This section determines which share of Hf replaced by Nb brings the volume per atom of HfC (rock salt) to 12.256 Å³ within 0.060 Å³, using PBEsol in Quantum ESPRESSO 7.5. Calculations are available only at 0, 33.3, 66.7 and 100 %.

The first run, at 100 %, gives 10.992 Å³.

A value that is too low at the extreme setting of the range leaves only one direction open. The search continued with 66.7 % and obtained 11.365 Å³.

This moved toward the target without reaching it. Continuing in the same direction to 33.3 % gives 11.777 Å³.

The last step went in the right direction but not far enough, so the next run is made further on, at 0 %. It gives 12.243 Å³.

The value falls within the tolerance, which ends the search after four runs.

The table that follows gives each run from the preceding description in chronological order.

| share replaced (%) | volume per atom (Å³) |
|---|---|
| 100 | 10.992 |
| 66.7 | 11.365 |
| 33.3 | 11.777 |
| 0 | 12.243 |